The task is to find, among 15 crystals of space group Pmma, a crystal with a volume per atom of 8.52 Å³ to within 0.70 Å³. Each candidate is calculated in turn with PBEsol in VASP 6.6.1.

The candidates and their known mean atomic mass are listed below.

```
candidate,mean atomic mass (u)
Sr6GeSnO2,74.9
TiIn,81.3
CuAuSn2,124.5
ScTi,46.4
TaNbB2O8,35.3
LiSbTe2,96.0
NiCu,61.1
Co2SiGe,54.6
TiIr,120.0
InCu3O2,56.2
NiW,121.3
CdAu,154.7
SnPb,163.0
TiCu,55.7
NbVN2,43.0
```

Earlier results for crystals of space group Pmma show that those with a higher mean atomic mass mostly have a larger volume per atom, and this guided the choice of candidates.

For the first candidate, SnPb, the calculation gives 38.07 Å³.

Since the result lies above the target, we turn to a crystal with a lower mean atomic mass, namely TaNbB2O8 (35.3 u), which yields 8.84 Å³.

This is the crystal that was sought, and the search ends here.